Target: a uniaxial stress of 11.426 GPa for BN (wurtzite), to within 2.000 GPa. Variable: strain along [1-100] under uniaxial stress. Calculations: PBE, VASP. Calculations are available only at -2.4, -1.2, +1.2 and +2.4 %.

Starting at +2.4 %, the value obtained is 20.410 GPa. It is known that more stretching needs more tensile stress. As the value so far is too high, the search continued with +1.2 %. The result was 10.519 GPa. This is within the tolerance of the target, and the search ends.